### Finding the share of Cd replaced by Zn at which CdTe (zinc blende) reaches a target density

Calculations with PBE in GPAW determine at which share of Cd replaced by Zn the density of CdTe (zinc blende) reaches 5.51 g/cm³ within 0.01 g/cm³. Calculations are available only at 0, 25, 50, 75 and 100 %.

We start at 25 %, which gives 5.55 g/cm³.

This is too high, and one run does not show which way to go, so a second run is made at 75 %. It gives 5.51 g/cm³.

This meets the target within tolerance, which ends the search.